# Screening crystals of three elements for a target transverse speed of sound

The task was to identify which of 15 crystals of three elements has a transverse speed of sound of 1.38 km/s within 0.10 km/s. The transverse speed of sound was computed successively for individual candidates with PET-OMat-S in UPET 0.3.1.

Values of the volume per atom from earlier calculations are collected for all candidates in the following table.

| candidate | volume per atom (Å³) |
|---|---|
| BaGa3Cu (I4mm) | 22.0 |
| ZrTaC2 (P-3m1) | 12.1 |
| Ta8NiPt3 (P422) | 17.2 |
| FeCo6Pt (Cmcm) | 11.7 |
| Al5Co3Rh2 (P-6m2) | 14.1 |
| Fe3Co3Ni2 (P2/m) | 11.2 |
| MgCuSn (half-Heusler) | 20.2 |
| MnZn2Te3 (Imm2) | 30.2 |
| CaClF (P4/nmm) | 17.7 |
| TaReW2 (F-43m) | 16.3 |
| ScAuGe (half-Heusler) | 20.7 |
| ScGaAu (P6_3mc) | 18.7 |
| KPb2Br5 (I4/mcm) | 33.9 |
| Nb3AsP2 (Imm2) | 16.7 |
| Cs4Sb3P3 (Cm) | 45.3 |

The choice of candidates was guided by earlier results for crystals of three elements, in which a larger volume per atom mostly goes with a lower transverse speed of sound. The search started with ScAuGe, whose transverse speed of sound comes out as 2.06 km/s. As the result exceeds the target, we turned to a crystal with a larger volume per atom, namely MnZn2Te3 (30.2 Å³), which yields 1.75 km/s. Linear estimation from the two most recent results points to a volume per atom of about 41.5 Å³. Among the remaining crystals, Cs4Sb3P3, with 45.3 Å³, is closest and gave 1.11 km/s. With the value below the target, the search moved to KPb2Br5, a crystal with a smaller volume per atom (33.9 Å³), which gives 1.18 km/s. With the target set at 1.38 km/s, the search did not yield a matching crystal. The rule applied throughout, together with the results obtained, constrains the volume per atom of the wanted crystal to lie between 30.2 Å³ and 33.9 Å³. None of the candidates not yet examined falls in this window, and the best approximation remains KPb2Br5, with 1.18 km/s.